Setting the density of ScAlN2 (P4/mmm): a search over biaxial strain in the (001) plane

Calculations with PBEsol in GPAW determine the biaxial strain in the (001) plane at which ScAlN2 (P4/mmm) has a density of 4.25 g/cm³, to within 0.01 g/cm³. Runs are available only at -2.4, -1.2, 0, +1.2 and +2.4 %.

The first run, at 0 %, gives 4.18 g/cm³. The value is too low. Since stretching a crystal usually lowers its density, the next setting is -2.4 %, which gives 4.32 g/cm³. By a linear estimate the target lies at about -1.2 %. The next run is at the nearest available setting, -1.2 %: 4.25 g/cm³. The target is 4.25 g/cm³, and this result is within tolerance. The search ends after three runs.

Runs, in order of execution:

| strain (%) | density (g/cm³) |
|---|---|
| 0 | 4.18 |
| -2.4 | 4.32 |
| -1.2 | 4.25 |